## Computational screening of crystals of space group R3m by band gap

Which of 12 crystals of space group R3m has a band gap of 0.8 eV, within 0.1 eV? We calculate band gap for one candidate at a time, at the PBE level with ABINIT. All structures had previously been relaxed at the PBEsol level. Each candidate's mean atomic mass, available beforehand, is tabulated below.

| candidate | mean atomic mass (u) |
|---|---|
| AlBAs2 | 46.9 |
| KNbO3 | 36.0 |
| Al2PN | 24.7 |
| ScZnAlO4 | 28.8 |
| Al2O3 | 20.4 |
| Rb2TeBr3Cl3 | 71.6 |
| GaInN2 | 53.1 |
| SrCaNF | 40.2 |
| AlGaB2N4 | 21.8 |
| MnInF3 | 45.4 |
| ZnPbSeS | 95.9 |
| MnInCl3 | 55.2 |

For crystals of space group R3m, earlier results show that a higher mean atomic mass mostly goes with a smaller band gap. This trend guides the choice of the next candidate. We begin with AlBAs2, obtaining 0.4 eV. Next is SrCaNF, whose mean atomic mass of 40.2 u is lower. Its result is 1.9 eV. The linear estimate for mean atomic mass is about 45.1 u. Of the remaining candidates, MnInF3 (45.4 u) is nearest and returns 1.5 eV. Combining the completed calculations with the search criterion places the mean atomic mass of the sought crystal between 45.4 u and 46.9 u. None of the untested candidates lies within this window. Among the crystals computed so far, AlBAs2 came closest, with 0.4 eV.